## Screening crystals that contain iron for a target formation energy

We go through 11 crystals that contain iron one at a time, computing the formation energy with PBEsol in the unnamed plane-wave code, until one lands within 0.090 eV/atom of -1.750 eV/atom. Below, the table gives each candidate with its mean nearest-neighbour distance from earlier calculations.

| candidate | structure | mean nearest-neighbour distance (Å) |
|---|---|---|
| FeNi3Pd3Pt | P-4m2 | 2.556 |
| Fe3O4 | Fd-3m | 1.924 |
| Nd2AlFeO6 | Fm-3m | 2.013 |
| Fe3CoNi8 | Pmmm | 2.451 |
| Th2Fe17 | R-3m | 2.437 |
| Fe3Ag | Cu3Au type | 2.612 |
| TiVFeO5 | Amm2 | 1.883 |
| MnFeNi6 | P4/mmm | 2.462 |
| FeIr3Sn4 | R3 | 2.672 |
| Fe2CoPt5 | I4/mmm | 2.692 |
| TaFePb2O6 | I4/m | 2.119 |

Within crystals that contain iron, earlier results show that a larger mean nearest-neighbour distance mostly means a higher formation energy. The search relies on this rule for these crystals only.

1. First candidate: Nd2AlFeO6. Its formation energy comes out at -2.788 eV/atom.
2. Since the value is too low, we try Th2Fe17, which has a larger mean nearest-neighbour distance (2.437 Å). Result: -0.012 eV/atom.
3. From the last two results, a straight line places the target at a mean nearest-neighbour distance of about 2.172 Å. TaFePb2O6, with 2.119 Å, lies closest and yields -1.789 eV/atom.

This is the crystal we want, and the search ends.